The question was which of 11 crystals of three elements has a minimum direct gap of 1.084 eV, within 0.080 eV. We calculated the minimum direct gap for one candidate at a time with LDA in GPAW. We did not relax the structures again. They had been relaxed earlier with rev-vdW-DF2. The candidates and their already known mean atomic masses were as follows.

```
candidate,mean atomic mass (u)
MgCdO2 (P4/nmm),42.2
W2TeSe3 (Pmn2_1),122.0
AlB3N4 (C2/m),14.4
Ga2AsBr (P-6m2),73.6
ZnSn3O4 (P4mm),60.7
Ge2IN (Pmn2_1),71.5
BaGeCl4 (P4/nmm),58.6
W4SeS7 (P3m1),86.6
WMoTe4 (P-6m2),131.7
GaSBr (Pmmn),60.6
HfPtS4 (P2/m),83.6
```

The choice followed earlier results for crystals of three elements, in which a higher mean atomic mass was mostly accompanied by a smaller minimum direct gap. We started with WMoTe4, which gave 0.900 eV. The result fell short of the target, so we went to W4SeS7, whose mean atomic mass of 86.6 u is lower. It gave 1.321 eV. Following a straight line through the last two points, we aimed for a mean atomic mass of about 112.0 u. The nearest remaining crystal, W2TeSe3 (Pmn2_1) at 122.0 u, gave 0.989 eV. Between 86.6 u and 122.0 u was where the mean atomic mass of the wanted crystal should have been, according to the search rule and the results collected. When the search ended, no candidate left untried had a mean atomic mass in that range. The result nearest to it came from W2TeSe3 (Pmn2_1), at 0.989 eV.